## Finding a match for a given band gap in crystals that contain gallium

This memo tracks a search over 16 crystals that contain gallium. Target band gap: 0.456 eV, within 0.100 eV. Runs use PBEsol+D3 in SIESTA, one crystal at a time. The crystal structures were relaxed beforehand with PBE. The search starts from the known mean atomic mass of each crystal, listed here.

| candidate | mean atomic mass (u) |
|---|---|
| Ga2InP3 (Cmc2_1) | 57.9 |
| Ba6GaN5 (P6_3/mcm) | 80.3 |
| GaInN2 (R-3m) | 53.1 |
| Al2Ga2P3N (Cm) | 37.5 |
| AlGa5N6 (P31m) | 38.3 |
| AlGa2AsP2 (P3m1) | 50.5 |
| Al5GaN6 (Cm) | 24.1 |
| Ga4As3P (R3m) | 66.8 |
| Al2GaPN2 (P2_1) | 30.4 |
| MgGa4CdO8 (F-43m) | 38.8 |
| MgGa2O4 (Imma) | 32.5 |
| Ga2SbAs (P-4m2) | 84.0 |
| CsGaS2 (C2/c) | 66.7 |
| AlGa4In3N8 (R-3m) | 47.6 |
| AlGa2InSb4 (Pmm2) | 96.0 |
| Al3Ga4InN8 (R-3m) | 36.7 |

Earlier results on crystals that contain gallium are used here. In that group, the band gap is mostly smaller where the mean atomic mass is higher.

First candidate: AlGa2InSb4. Its band gap is 0.000 eV. The result is below target. We move to a lower mean atomic mass and pick Ga2SbAs (84.0 u). Result: 0.000 eV. Below target. Next candidate: Ba6GaN5, whose mean atomic mass is lower at 80.3 u. Result: 0.246 eV. Too low. Next is a crystal with a lower mean atomic mass: Ga4As3P, at 66.8 u. It gives 0.474 eV. That matches the target of 0.456 eV. This is the crystal sought.